Among 13 selenium-doped crystals, we look for one whose substitution energy equals 13.81 eV to within 0.20 eV. The substitution energy is calculated with PBEsol in the unnamed plane-wave code, one candidate after another.

The table below gives the distance to the site's neighbours of every candidate, taken from earlier calculations.

```
candidate  crystal structure                                                             defect  mean distance to neighbours (Å)
In7Sb2As5               C2/m                                         Se-doped, cell of 28 atoms                           2.8801
Zr2S               CdI2 type                                         Se-doped, cell of 27 atoms                           2.6052
ZnS                      R3m                                         Se-doped, cell of 30 atoms                           2.6196
V5S4                    I4/m                                         Se-doped, cell of 27 atoms                           2.4763
TaCu3Te4               P-43m                                         Se-doped, cell of 32 atoms                           2.4402
AlGaPN                   R3m                                         Se-doped, cell of 28 atoms                           2.4137
V2O5                    Pmmn                                         Se-doped, cell of 28 atoms                           2.1325
BaRuO3              P6_3/mmc                                         Se-doped, cell of 30 atoms                           2.3523
BN                  wurtzite                                         Se-doped, cell of 48 atoms                           1.9760
InTe                  I4/mcm  Se-doped, +1% biaxial strain in the (001) plane, cell of 32 atoms                           2.6347
Nb4As3P                   Cm                                         Se-doped, cell of 48 atoms                           2.5901
Na3InP2O8               C2/m                                         Se-doped, cell of 42 atoms                           2.1871
MgPt5P                P4/mmm                                         Se-doped, cell of 28 atoms                           2.4941
```

For selenium-doped crystals, earlier results suggest that the distance to the site's neighbours and the substitution energy tend to move in opposite directions: a larger distance to the site's neighbours mostly comes with a lower substitution energy. This helps us choose among the candidates.

We start with Se-doped V2O5, whose substitution energy comes out as 3.14 eV. To raise the result, a candidate with a smaller distance to the site's neighbours is selected: Se-doped BN (1.9760 Å), giving 13.87 eV. The result lies close enough to the target of 13.81 eV, and this crystal is therefore the one sought.